## Mean nearest-neighbour distance of CuS2 (Pnnm) as a function of thickness of a film with (100) faces

Calculations with SevenNet-0 in SevenNet 0.13.0 are used to locate the thickness of a film with (100) faces at which the mean nearest-neighbour distance of CuS2 (Pnnm) equals 2.1103 Å to within 0.0010 Å. Runs are available only at 4.7, 7.1, 9.4 and 11.8 Å.

Run 1 at 7.1 Å: 2.1314 Å. This is too high, and one run does not show which way to go, so a second run is made at 11.8 Å. It gives 2.1367 Å. Since the value moved away from the target, 4.7 Å on the other side comes next and yields 2.1109 Å. The value falls inside the tolerance, and the search ends here.

The following table gives every run in the sequence in which it was carried out.

```
thickness (Å)  mean nearest-neighbour distance (Å)
7.1                                         2.1314
11.8                                        2.1367
4.7                                         2.1109
```